## Searching crystals that contain copper for a target mean nearest-neighbour distance

Among 9 crystals that contain copper, we want the one whose mean nearest-neighbour distance lies within 0.0300 Å of 2.3225 Å. We calculate the mean nearest-neighbour distance for one candidate at a time with PBE, using VASP. Each candidate's mean atomic mass is known beforehand and appears in the table below.

| candidate | structure | mean atomic mass (u) |
|---|---|---|
| CoCu2Sn | Cmcm | 76 |
| Ni3CuBi2 | P-6m2 | 110 |
| SmCuBiO4 | I4mm | 70 |
| Fe2Co3Cu3 | P4mm | 60 |
| Fe2CoCu | Cmmm | 59 |
| SrCu3Ru4O12 | Im-3 | 44 |
| CoCu2Ag | P2/m | 73 |
| Cu2As2O7 | C2/m | 35 |
| CrGaFeCu | P4mm | 60 |

Among crystals that contain copper, a higher mean atomic mass has mostly gone with a larger mean nearest-neighbour distance in earlier results, and this guides which candidate to try next.

1. First up is Ni3CuBi2, with a calculated mean nearest-neighbour distance of 2.6680 Å.
2. Since the value is too high, the next choice is CoCu2Sn, whose mean atomic mass of 76 u is lower. It yields 2.5683 Å.
3. Too high. We move to a crystal with a lower mean atomic mass, namely Fe2CoCu (59 u), which gives 2.5303 Å.
4. To bring the value down toward the target, we try a lower mean atomic mass. SrCu3Ru4O12, at 44 u, gives 1.9946 Å.

Where this leaves us: the wanted crystal should have a mean atomic mass no lower than 44 u and no higher than 59 u. No candidate left untried meets that condition, so the search is closed after four runs. The best result was 2.5303 Å, obtained for Fe2CoCu.